## Selecting among crystals of three elements by band gap

This section identifies which of 8 crystals of three elements reaches a band gap of 3.548 eV to within 0.080 eV. Each candidate is calculated in turn with MS2 in GPAW. Structural relaxation had been carried out with HSE06 before the present calculations.

The mean atomic mass of each candidate is already known and is listed below.

| candidate | structure | mean atomic mass (u) |
|---|---|---|
| KGaO2 | R-3m | 35 |
| KTaO3 | R-3 | 54 |
| TiSnO4 | I-4m2 | 38 |
| NaGaO2 | R-3m | 31 |
| AlAgTe2 | I-42d | 98 |
| Sc2Sn2O7 | C2/m | 40 |
| IrSbSe | P2_13 | 131 |
| ZrSn3O8 | I-42m | 48 |

The choice of candidates follows a trend from earlier results for crystals of three elements: a higher mean atomic mass mostly comes with a smaller band gap. As the first candidate, ZrSn3O8 has a band gap of 2.339 eV. The value is too low. We therefore turn to NaGaO2, whose mean atomic mass is lower at 31 u, and obtain 3.539 eV. This matches the target of 3.548 eV, so the search ends with this crystal.